Share of Cl replaced by Br needed to reach a target lattice parameter a for CrCl3 (single layer)

For CrCl3 (single layer), runs with SevenNet-l3i5 in SevenNet 0.13.0 search for the share of Cl replaced by Br that brings the lattice parameter a to 6.2486 Å, within 0.0400 Å. Sampling is restricted to 0, 16.7, 66.7, 83.3 and 100 %, with nothing in between.

The search begins at 66.7 %, with a result of 6.3470 Å.

With the value above target and no direction yet known, a run at 16.7 % follows and yields 6.1407 Å. Outcome: no setting qualifies. The target, 6.2486 Å, sits between the results for the adjacent settings 16.7 % and 66.7 %, and both miss the tolerance. Best is 66.7 %, at 6.3470 Å. A linear estimate places the target near 43 %.